Here the question is at which biaxial strain in the (001) plane the minimum direct gap of Si5GeN8 (Pm) comes to 5.708 eV (within 0.010 eV). Calculations with HSE06@PBE in GPAW provide the answer. We used structures that had previously been relaxed with PBE. Runs are available at -1.5, -0.75, 0, +0.75 and +1.5 % and at no other settings.

The first run, at −0.75 %, gives 5.673 eV. That falls short of the target. To find out which way the setting should move, we ran a second calculation at 0 %, which gives 5.622 eV. From a straight line through the last pair of results, the target should be reached near −1.26 %. The nearest setting available to us is −1.5 %, and it yields 5.702 eV. That result lies within the tolerance, and no further runs were needed. The search took three runs in total.

The table below lists all of the runs described above, in the order in which they were carried out.

\begin{tabular}{lr}
\hline
strain (\%) & minimum direct gap (eV) \\
\hline
-0.75 & 5.673 \\
0 & 5.622 \\
-1.5 & 5.702 \\
\hline
\end{tabular}